The search is for one of 10 films with (11-20) faces with an ionisation energy of 5.28 eV, give or take 0.09 eV. Each candidate is calculated in turn with optB88-vdW in SIESTA. The atomic positions and cell shapes come from an earlier relaxation with PBEsol. Earlier calculations already give the band gap of each candidate, as listed below.

```json
[
  {"candidate": "AlIn2Sb2N(11-20)", "crystal structure": "P3m1", "film": "8.3 Å", "band gap (eV)": 0.245},
  {"candidate": "AlInO3(11-20)", "crystal structure": "R3c", "film": "5.2 Å", "band gap (eV)": 1.669},
  {"candidate": "YAlO3(11-20)", "crystal structure": "R-3c", "film": "7.9 Å", "band gap (eV)": 4.070},
  {"candidate": "Ga2InAs3(11-20)", "crystal structure": "P3m1", "film": "6.2 Å", "band gap (eV)": 0.383},
  {"candidate": "Sn2SeS(11-20)", "crystal structure": "R-3m", "film": "4.1 Å", "band gap (eV)": 1.268},
  {"candidate": "ScAlMgO4(11-20)", "crystal structure": "R3m", "film": "8.1 Å", "band gap (eV)": 3.837},
  {"candidate": "TlBiTeSe(11-20)", "crystal structure": "R3m", "film": "6.6 Å", "band gap (eV)": 0.291},
  {"candidate": "Al2InB3N6(11-20)", "crystal structure": "–", "film": "9 Å, In at the surface", "band gap (eV)": 0.795},
  {"candidate": "InAgO2(11-20)", "crystal structure": "R-3m", "film": "6.6 Å", "band gap (eV)": 0.606},
  {"candidate": "ScAl2B3N6(11-20)", "crystal structure": "–", "film": "9 Å, Sc at the surface", "band gap (eV)": 2.406}
]
```

For films with (11-20) faces, earlier results show that band gap and ionisation energy tend to rise together: a larger band gap mostly means a higher ionisation energy. We use this to pick the next candidate. Our first calculation, for ScAl2B3N6(11-20), gives 3.44 eV. Since the value falls short, we look for a larger band gap and choose YAlO3(11-20), with 4.070 eV. Its result is 6.62 eV. The result is above the target, so we turn to a crystal with a smaller band gap, namely ScAlMgO4(11-20) (3.837 eV), which gives 5.78 eV. Here the search runs out of options. The results and the rule behind the search agree that the band gap should lie between 2.406 eV and 3.837 eV, and no candidate we have not yet tried comes within those bounds. For comparison, ScAlMgO4(11-20) got closest, at 5.78 eV.